Question: which of these 9 crystals of four elements reaches a net spin moment per atom of 0.42 μB, within 0.01 μB? We answer it with LDA in Quantum ESPRESSO 7.5, one candidate per run. The structures used here come from an earlier relaxation with PBE, which is another method. The table below shows the density of states near the Fermi level for each candidate. These values come from earlier calculations.

```
candidate   structure  DOS within 0.2 eV of the Fermi level (states/eV per atom)
Sr2PdIrO6        I4/m                                                      0.650
HfCoNiSi2       I-4m2                                                      0.785
Ba2NbRuO6      P4/mmm                                                      0.354
FeNiGe2O6         R-3                                                      1.047
ZrTiNbO6         P3m1                                                      0.525
Sr2MnPtO6      P4/mmm                                                      0.610
NiPt2RuSi4         Pm                                                      0.400
BaRu2PbO6        Imm2                                                      0.676
NaNiCuS2         P3m1                                                      0.923
```

Earlier results for crystals of four elements show a pattern. Those with a higher density of states near the Fermi level mostly have a larger net spin moment per atom. This guides our choice.

First we calculate NaNiCuS2. Its net spin moment per atom is 0.16 μB.

This is too low. So we pick a crystal with a higher density of states near the Fermi level: FeNiGe2O6, with 1.047 states/eV per atom. It gives 0.42 μB.

This value is close enough to 0.42 μB. We have found our crystal.